This search covers 12 crystals of two elements. We seek an elastic constant C11 of 188.0 GPa within 9.0 GPa. Each candidate is calculated in turn with PET-OMAD-S in UPET 0.3.1. The table lists the volume per atom of each candidate, taken from earlier calculations.

| candidate | volume per atom (Å³) |
|---|---|
| CoSi2 (fluorite) | 12.50 |
| Cr3Si (Pm-3n) | 11.13 |
| LuNi2 (cubic Laves) | 14.18 |
| BaO2 (I4/mmm) | 16.19 |
| Na3As (P6_3/mmc) | 24.87 |
| P2Se (I4_1/amd) | 16.89 |
| ScAu4 (I4/m) | 17.17 |
| ZnPt (P4/mmm) | 13.94 |
| ScGa3 (Cu3Au type) | 16.55 |
| CoSb (NiAs type) | 16.26 |
| TaTe4 (P4/mcc) | 28.84 |
| In2Se3 (R-3c) | 25.45 |

For crystals of two elements, volume per atom and elastic constant C11 mostly move in opposite directions in earlier results. A larger volume per atom therefore suggests a lower elastic constant C11.

We start with ScGa3. It gives 134.2 GPa. Since this is too low, a crystal with a smaller volume per atom is taken next: ZnPt, with a volume per atom of 13.94 Å³, which gives 301.7 GPa. By a straight line through the last two points, the target lies near a volume per atom of 15.71 Å³. We take BaO2, with 16.19 Å³, and obtain 137.5 GPa. Since the value is too low, we try LuNi2. Its volume per atom of 14.18 Å³ is smaller. The result is 192.1 GPa. This is the crystal sought. In total, four runs were made.